### Tuning the mean nearest-neighbour distance of CsSrBr3 (Pnma) by thickness of a film with (100) faces

Using UPET with PET-OMAD-S, we search for the thickness of a film with (100) faces giving CsSrBr3 (Pnma) a mean nearest-neighbour distance of 3.0682 Å, within 0.0020 Å. The available settings are 4.2, 8.4, 12.6 and 16.8 Å, and runs are limited to these.

We start at 8.4 Å and obtain 3.0389 Å.

Too low so far. To find the right direction, a second run at 12.6 Å is made, giving 3.0678 Å. That is close enough to the target of 3.0682 Å, and the search stops here.